## Screening crystals that contain aluminium for a target maximum zone-centre phonon frequency without LO shift

The question is which of 11 crystals that contain aluminium has a maximum zone-centre phonon frequency without LO shift of 790.2 cm⁻¹, within 20.0 cm⁻¹. The maximum zone-centre phonon frequency without LO shift is calculated with PET-OMat-S in UPET 0.3.1, one candidate at a time.

The table below gives the known mean atomic mass of each candidate.

| candidate | structure | mean atomic mass (u) |
|---|---|---|
| NbAl10W | P312 | 46 |
| AlRu2Mo | Heusler | 81 |
| ZnAl3Ni4 | P4/mmm | 48 |
| NbAlO4 | P-4m2 | 31 |
| Al2CO | P-4m2 | 20 |
| Hf2MnAl2Mo | Amm2 | 94 |
| ScAl3C3 | P6_3/mmc | 23 |
| Al4PN3 | P3m1 | 23 |
| Al5As2P3 | R3m | 38 |
| Al4AsP3 | Cm | 34 |
| AlCu2Mo | P4/mmm | 63 |

What helps in picking candidates is that, for crystals that contain aluminium, earlier results mostly pair a higher mean atomic mass with a lower maximum zone-centre phonon frequency without LO shift.

First up is ScAl3C3, with a maximum zone-centre phonon frequency without LO shift of 766.8 cm⁻¹. To bring the value up, the next candidate needs a lower mean atomic mass. That is Al2CO, with 20 u, which gives 785.8 cm⁻¹. So this crystal is the one, found after two runs.